# Candidates from crystals of three elements for a required elastic constant C12

Using PET-OMat-S in UPET 0.3.1, calculate the elastic constant C12 of 16 crystals of three elements one by one until one comes to 111.80 GPa within 6.00 GPa.

Table of volumes per atom for the candidates, taken from earlier calculations:

```json
[
  {"candidate": "TaNbPt6", "structure": "P4/mmm", "volume per atom (Å³)": 15.98},
  {"candidate": "MnInPt", "structure": "P6_3/mmc", "volume per atom (Å³)": 17.55},
  {"candidate": "Pb6SeS5", "structure": "P-3m1", "volume per atom (Å³)": 27.53},
  {"candidate": "GaAgTe2", "structure": "I-42d", "volume per atom (Å³)": 31.73},
  {"candidate": "LaMg2Pd9", "structure": "R-3m", "volume per atom (Å³)": 18.05},
  {"candidate": "TiCo2W", "structure": "P4/mmm", "volume per atom (Å³)": 13.07},
  {"candidate": "Cr4GaIn", "structure": "P4/nmm", "volume per atom (Å³)": 13.72},
  {"candidate": "GaAlSb2", "structure": "P-4m2", "volume per atom (Å³)": 30.14},
  {"candidate": "YNiBi", "structure": "half-Heusler", "volume per atom (Å³)": 22.75},
  {"candidate": "Zr2ZnPd", "structure": "P4/mmm", "volume per atom (Å³)": 18.71},
  {"candidate": "Cd3SeS2", "structure": "P-3m1", "volume per atom (Å³)": 21.78},
  {"candidate": "Fe5Cu4Pt", "structure": "P4/mmm", "volume per atom (Å³)": 12.32},
  {"candidate": "Mn4GeTe5", "structure": "R-3m", "volume per atom (Å³)": 24.85},
  {"candidate": "GaFe2Co3", "structure": "P4/mmm", "volume per atom (Å³)": 11.68},
  {"candidate": "NbWB4", "structure": "P-6m2", "volume per atom (Å³)": 9.59},
  {"candidate": "HfCrN2", "structure": "P3m1", "volume per atom (Å³)": 12.76}
]
```

Earlier results for crystals of three elements show that those with a larger volume per atom mostly have a lower elastic constant C12. Used this to choose the next candidate.

1. For YNiBi, taken first, the calculated elastic constant C12 is 39.96 GPa.
2. Too low, so next a crystal with a smaller volume per atom: Cr4GaIn (volume per atom 13.72 Å³), which gives 74.78 GPa.
3. Going to a smaller volume per atom because the value is too low: NbWB4, volume per atom 9.59 Å³, result 120.59 GPa.
4. A straight line through the last two results puts the target at a volume per atom of about 10.38 Å³. Nearest of those left is GaFe2Co3, at 11.68 Å³, and it gives 142.71 GPa.
5. This went the wrong way. GaFe2Co3 does not follow the rule, so there is more to it than the volume per atom. Search continues. Going to a larger volume per atom because the value is too high: TiCo2W, volume per atom 13.07 Å³, result 111.37 GPa.

Match found: this is the crystal that was looked for. Search closed.